The aim was to find, among 15 crystals of four elements, a crystal with a band gap of 4.324 eV within 0.300 eV. Calculations used r2SCAN0 in VASP, one candidate after another. The structures used here had been relaxed with r2SCAN.

The known mean atomic mass of every candidate is listed below.

```
candidate           mean atomic mass (u)
In5Sb2As2P (R3m)                    99.8
Zn4Te2SeS (P-42m)                   78.5
Cd5PbSe3S3 (Cm)                     91.9
GaIn2AsP2 (Cc)                      72.7
MgZnSn2As4 (Aem2)                   78.3
ZnIn2SnO6 (R3)                      51.0
InGe4Bi3Te10 (Pm)                  128.2
CsScTl2F6 (I4/m)                    70.1
YScSi2O7 (C2)                       27.5
Al3In3PN5 (P3m1)                    43.9
V2GaInO8 (P-1)                      34.5
MgHgPb2As4 (I-4)                   117.4
ScAlBN3 (P3m1)                      20.8
K4MgNi3F12 (Im-3m)                  29.2
NaAgGeS3 (P2_1)                     49.9
```

We guided the choice by a trend seen in earlier results for crystals of four elements. Those with a higher mean atomic mass mostly show a smaller band gap.

The first calculation, for MgZnSn2As4, gives 1.434 eV.

The result falls short of the target. V2GaInO8, with its lower mean atomic mass of 34.5 u, gives 4.333 eV.

Its value matches 4.324 eV within the tolerance, so this crystal is the one we looked for.